At which pressure does the lattice parameter c of AlGaO3 (R-3) reach 13.239 Å, to within 0.010 Å? Calculations with PBE in Quantum ESPRESSO answer the question. The available runs cover 0, 4, 8 and 12 GPa and nothing in between.

The first run, at 0 GPa, gives 13.410 Å. The value so far is too high. Since pressure usually shortens the lattice parameters, the next setting to try is 4 GPa, which gives 13.318 Å.

A linear estimate based on the last two runs lands at about 7.4 GPa, so the next run uses 8 GPa, the nearest available setting. It gives 13.233 Å. With the target reached within the tolerance, no further runs are needed. In total the search took three runs.